## Looking through crystals that contain lutetium for the band gap we are after

Take 12 crystals that contain lutetium. We look for a band gap of 2.2 eV, with a tolerance of 0.2 eV. We calculate one crystal after another with WC in FLEUR. The structures were relaxed beforehand. That was done with PBE. We do know the mean atomic mass of every candidate. The table lists it:

```
candidate          mean atomic mass (u)
LuFeAg2O4 (C2/m)                  63.82
LuS (zinc blende)                103.52
LaLuO3 (P3m1)                     72.38
Lu2SeS (P4/mmm)                  115.24
LuAlO3 (R32)                      49.99
Lu2CdS4 (spinel)                  84.37
LuAg2RuO4 (C2/m)                  69.47
Lu2ZrS2N2 (P-6m2)                 76.19
LuGaO3 (P6_3/mmc)                 58.54
LuAu2 (I4/mmm)                   189.64
LuYBiAs (R3m)                    136.94
LuGa2InO6 (Cm)                    52.52
```

Earlier results give us a hint for crystals that contain lutetium. Those with a higher mean atomic mass mostly have a smaller band gap. We let this guide the choice.

First up is LuAu2, which gives 0.0 eV.

That is too low. So we want a crystal whose mean atomic mass is lower. We take Lu2SeS, with a mean atomic mass of 115.24 u. It gives 0.0 eV.

We fell short. So we pick LuGaO3, which has a lower mean atomic mass of 58.54 u. The result is 2.2 eV.

This is close enough to 2.2 eV. So this crystal is the one we wanted.